This entry searches for the biaxial strain in the (0001) plane at which the density of ScGaInN3 (P3m1) is 6.611 g/cm³, allowing 0.010 g/cm³. PBEsol calculations in VASP supply the values. The setup allows runs at 0, +0.75, +1.5 and +2.25 %, with no settings in between or beyond these.

The run at 0 % comes out at 6.791 g/cm³. So far the result is too high. It is known that stretching a crystal usually lowers its density. That points to +0.75 % as the next setting, and it gives 6.716 g/cm³. From the last two runs, a linear estimate gives +1.80 %. The closest setting available is +1.5 %, and it gives 6.642 g/cm³. The last step went the right way but not far enough, so the next run is at +2.25 %. It gives 6.570 g/cm³. No setting reaches the target of 6.611 g/cm³ within the tolerance. The neighbouring settings +1.5 % and +2.25 % give results on either side of it, but neither is close enough. The closest is +1.5 %, with 6.642 g/cm³. A straight line between the two results reaches the target at about +1.82 %.